A crystal with a set minimum optical phonon frequency among crystals that contain indium

Goal: among 14 crystals that contain indium, one with a minimum optical phonon frequency of 121 cm⁻¹, within 3 cm⁻¹. Candidates run one by one with PET-OMAD-S in UPET. The table gives the bulk modulus of each candidate, taken from earlier calculations.

| candidate | bulk modulus (GPa) |
|---|---|
| Al2InSbP2 (I-4m2) | 64.99 |
| GaInSbP3 (P3m1) | 52.49 |
| LuInN2 (P3m1) | 113.82 |
| YScIn2N4 (C2/m) | 173.02 |
| HfInAg2 (Heusler) | 112.77 |
| Al3In2P5 (R3m) | 74.80 |
| InAlSb2 (P-4m2) | 46.39 |
| In4As2PN (Cm) | 66.17 |
| YScIn2N4 (P4/mmm) | 168.04 |
| AlIn2Sb2N (I-4m2) | 63.56 |
| ScGaInN3 (P2_1/m) | 196.08 |
| InBAs2 (R3m) | 68.97 |
| Ta3InC (Pm-3m) | 201.86 |
| AlIn6Sb7 (I-4m2) | 44.94 |

For crystals that contain indium, earlier results link a higher bulk modulus mostly to a higher minimum optical phonon frequency, which guides the next choice. The first candidate, In4As2PN, gives 34 cm⁻¹. The result is too low, so Ta3InC follows, its bulk modulus higher at 201.86 GPa. Result 138 cm⁻¹. The last two results, joined by a straight line, reach the target at a bulk modulus of approximately 179.68 GPa. The next candidate is therefore YScIn2N4 (C2/m) (173.02 GPa), giving 121 cm⁻¹. That meets the target. The search ends with this crystal after three runs.